**Density of MnZnSeS (P3m1) as a function of biaxial strain in the (0001) plane**

The aim of this series of runs is to find the biaxial strain in the (0001) plane at which the density of MnZnSeS (P3m1) reaches 4.11 g/cm³, within 0.01 g/cm³. Each run is a PBE calculation in GPAW. Calculations in this data set can be run only at -1.6, -0.8, 0, +0.8 and +1.6 %, and no intermediate settings are available.

At 0 %, the starting point, the calculation yields 4.19 g/cm³. The value so far was too high, and since stretching a crystal usually lowers its density, the search moved to +0.8 %, which gave 4.15 g/cm³. A linear estimate from the last two runs places the target near +1.60 %, so the next run is made at the nearest available setting, +1.6 %. It yields 4.11 g/cm³. This meets the target of 4.11 g/cm³ within the tolerance, and the search stopped after three runs in total.